The search concerns AlGaAsP (R3m): which share of P replaced by Sb gives a volume per atom of 21.63 Å³, within 0.20 Å³? It is carried out with PBEsol in VASP 6.6.1. Only the settings 0, 33.3, 66.7 and 100 % can be used for runs.

First, 33.3 % is tried, giving 22.78 Å³.

This lies above the target. For a second point, the run at 66.7 % gives 24.18 Å³.

A linear estimate from the last two runs puts the target near 6 %. The closest setting available is 0 %, which gives 21.50 Å³.

This result lies within the tolerance, so no further runs are needed. Total: three runs.